**A hunt through crystals of three elements for a given effective electron mass**

We have 10 crystals of three elements and want one with an effective electron mass of 0.609 mₑ, give or take 0.020 mₑ. Each candidate gets its own PBE calculation in VASP.

Earlier calculations already give the band gap of each candidate, listed below.

| candidate | structure | band gap (eV) |
|---|---|---|
| NaLi2F3 | I4/mmm | 7.329 |
| SnPbCl4 | R-3m | 3.000 |
| Zr3GeO8 | P2/m | 2.253 |
| Zn7HgSe8 | Pm | 0.638 |
| SiSn3C4 | Amm2 | 0.937 |
| BaLiF3 | cubic perovskite | 6.667 |
| Hf3Ge3N8 | R3 | 1.146 |
| Ti3GeO8 | Cmmm | 1.469 |
| Mg2PBr | R-3m | 1.081 |
| LiHO | Pmc2_1 | 4.576 |

Earlier data on crystals of three elements suggest that the band gap and the effective electron mass rise together: a larger band gap mostly comes with a larger effective electron mass. The choice of candidates follows this. We begin with Zn7HgSe8, which gives 0.071 mₑ. The result falls short. The next candidate, NaLi2F3, has a larger band gap of 7.329 eV and yields 0.716 mₑ. Drawing a straight line through the latest two points, we expect the target at a band gap of about 6.219 eV. BaLiF3, with 6.667 eV, is the nearest choice and returns 0.611 mₑ. This is the crystal the search is after, found after three runs.